The task is to find which of 10 crystals that contain lead has a transverse speed of sound of 1.195 km/s, within 0.030 km/s. The transverse speed of sound is calculated with PET-OMat-S in UPET, one candidate at a time. The following table gives, for each candidate, the mean nearest-neighbour distance obtained in earlier calculations.

| candidate | structure | mean nearest-neighbour distance (Å) |
|---|---|---|
| GdYPt2Pb2 | R3m | 2.920 |
| VCo2Pb | Heusler | 2.657 |
| CdSnPbSe3 | Cm | 2.908 |
| Ac2ZnPb | Heusler | 3.516 |
| V2GePb | Pmmm | 2.708 |
| Ni3Pb2 | R-3m | 2.627 |
| Pb5SeS4 | R-3m | 3.015 |
| CsPbI3 | cubic perovskite | 3.462 |
| ZnPbS2 | R-3m | 2.701 |
| Na9Pb4 | Cmcm | 3.259 |

The choice is guided by what earlier results show for crystals that contain lead: a larger mean nearest-neighbour distance usually comes with a lower transverse speed of sound.

The first candidate is Na9Pb4, whose transverse speed of sound comes out as 1.261 km/s. Since the value is too high, the next candidate is CsPbI3, with a larger mean nearest-neighbour distance of 3.462 Å. Its result is 1.191 km/s. The result meets the target of 1.195 km/s within the tolerance, and this crystal is the one sought.